The goal is to find, among 13 crystals that contain aluminium, one with an effective hole mass of 0.362 mₑ to within 0.050 mₑ. We compute the effective hole mass candidate by candidate, using rSCAN in GPAW 26.7.0. For the structures, we used ones already relaxed with PBEsol, a separate method from the one used here.

From earlier calculations we already know the minimum direct gap of each candidate:

| candidate | structure | minimum direct gap (eV) |
|---|---|---|
| Al2AsP | P3m1 | 2.523 |
| AlGaInAs3 | Imm2 | 0.973 |
| AlGaSbAs | P3m1 | 0.704 |
| AlGa2As2P | I-4m2 | 1.819 |
| AlIn2N3 | P3m1 | 0.708 |
| GaAlN2 | R3m | 3.361 |
| Al3InP4 | P-4m2 | 1.893 |
| AlInO3 | P6_3/mmc | 3.310 |
| Al2O3 | R-3c | 7.011 |
| YAlN2 | P3m1 | 2.929 |
| InAlN2 | R3m | 1.243 |
| GaAlN2 | C2 | 2.731 |
| Al2GaInN4 | P-42m | 2.446 |

Because earlier results for crystals that contain aluminium show a larger minimum direct gap mostly paired with a larger effective hole mass, the minimum direct gap guides which candidate to try.

1. First up is GaAlN2 (C2), at 0.495 mₑ.
2. That is too high, so a crystal with a smaller minimum direct gap comes next: Al2GaInN4, with a minimum direct gap of 2.446 eV. It gives 0.528 mₑ.
3. Here the rule of thumb fails, since Al2GaInN4 ends up further from the target, so something besides the minimum direct gap plays a part. To bring the value down, a crystal with a smaller minimum direct gap is needed. Al3InP4, with 1.893 eV, gives 0.339 mₑ.

Here we have it: this crystal is the one we wanted.